### Finding the biaxial strain in the (110) plane that gives ReWO6 (P4/mmm) the wanted strain normal to the plane

For ReWO6 (P4/mmm), we want the biaxial strain in the (110) plane at which its strain normal to the plane equals 2.5 % within 0.2 %. Runs with WC in SIESTA 5.4.2 settle this. The settings available for the runs were -3, -1.5, +1.5 and +3 %, and no others.

At +1.5 %, the first calculation gives -1.2 %.

The value so far is too low. Since a crystal that is stretched in a plane usually gets thinner across it, the next setting should lie on the side that corrects this, so we try -3 %, which gives 2.4 %.

That is close enough to the target of 2.5 %, and the search stops after two runs.